The question is at which biaxial strain in the (001) plane the band gap of ZrHf3O8 (P-42m) reaches 4.55 eV, within 0.01 eV. I answered it with PBE calculations in the unnamed plane-wave code. The runs are limited to -2.25, -1.5, -0.75 and 0 %.

The first run, at 0 %, gives 4.44 eV. Since the first run already used a setting at the end of the range, there was nowhere to go but back. Its value had been too low. I moved to -1.5 %. That run gives 4.55 eV. This is close enough to 4.55 eV. The search ends after two runs.